The question is which of 10 crystals that contain aluminium has a bulk modulus of 56.92 GPa, within 2.00 GPa. The bulk modulus is calculated for one candidate at a time with LDA in CP2K.

The table below lists the formation energy for each candidate, taken from earlier calculations.

```
candidate,structure,formation energy (eV/atom)
AlGaInP3,P3m1,-0.3992
AlGaSbAs,Pmm2,-0.2605
Al2In2Sb3As,Amm2,-0.1742
Al4As3P,P-43m,-0.5301
GaAlN2,P3m1,-1.2871
AlGaBiAs,I2_12_12_1,-0.1750
Al2GaSb2P,P3m1,-0.2592
Al4GaP5,Imm2,-0.5947
Al3Co,P4/mmm,-0.2834
Al3BiSbAs,P3m1,-0.1845
```

Among crystals that contain aluminium, a higher formation energy has mostly gone with a lower bulk modulus in earlier results. The choice of candidates follows this trend.

1. First in line is Al2In2Sb3As, whose bulk modulus is 53.93 GPa.
2. With the result too low, Al3BiSbAs is chosen for its lower formation energy of −0.1845 eV/atom. It yields 56.80 GPa.

With this result, the crystal sought has been found.